This entry determines the share of Si replaced by Sn at which the mean nearest-neighbour distance of SiGe (zinc blende) reaches 2.5172 Å, within 0.0100 Å, using r2SCAN+SOC calculations in the unnamed plane-wave code. Of all possible settings, only 0, 25, 75 and 100 % are covered by calculations.

Starting at 0 % yields 2.4011 Å. Too low a value at the very first setting, which lies at one end of the range, leaves settings on one side only. Of these, 75 % is tried next and gives 2.5230 Å.

With that, the result lies within the tolerance, and the search stops after two runs. An exact value of 2.5172 Å corresponds, by interpolation, to about 71.4 %.